Task: among 12 crystals that contain thorium, locate one whose Fermi velocity lies within 0.10 ×10⁵ m/s of 3.76 ×10⁵ m/s. Each candidate gets its own r2SCAN+SOC calculation in the unnamed plane-wave code.

The table lists the mean nearest-neighbour distance of every candidate, taken from earlier calculations.

| candidate | mean nearest-neighbour distance (Å) |
|---|---|
| ThLa (CsCl type) | 3.55 |
| ThGa (Cmcm) | 2.87 |
| ThSi2 (I4/mmm) | 2.75 |
| ThSi2 (P6/mmm) | 2.64 |
| ThSi (P6_3/mmc) | 2.93 |
| ThSi (CsCl type) | 3.15 |
| ThIr (Cmcm) | 2.91 |
| ThRh3 (Cu3Au type) | 2.90 |
| ThPt3 (Cu3Au type) | 2.98 |
| ThAl (Cmcm) | 2.91 |
| ThAu2 (P6/mmm) | 2.91 |
| ThSi (NiAs type) | 3.05 |

Within crystals that contain thorium, earlier results show that a larger mean nearest-neighbour distance mostly means a lower Fermi velocity. The search relies on this rule for these crystals only.

We begin the search at ThAl, which yields 3.49 ×10⁵ m/s. The result lies below the target. Next is ThGa, whose mean nearest-neighbour distance is smaller (2.87 Å), and it yields 3.77 ×10⁵ m/s. This crystal fits 3.76 ×10⁵ m/s, so the search closes after two runs.